Calculations with PBEsol in VASP were used to find the pressure at which the electronic permittivity of GaN (zinc blende) came to 5.71, to within 0.01. Runs were available for 0, 2, 4, 6 and 8 GPa, and only for these.

The search began at 4 GPa, which gave 5.82. Too high so far. The direction could not be told from one run, so a run at 6 GPa was added, which gave 5.76. From the last two runs, a linear estimate placed the target near 7.7 GPa. Since 8 GPa was the closest available setting, it was used, giving 5.71. This was within the tolerance, and the search ended after three runs.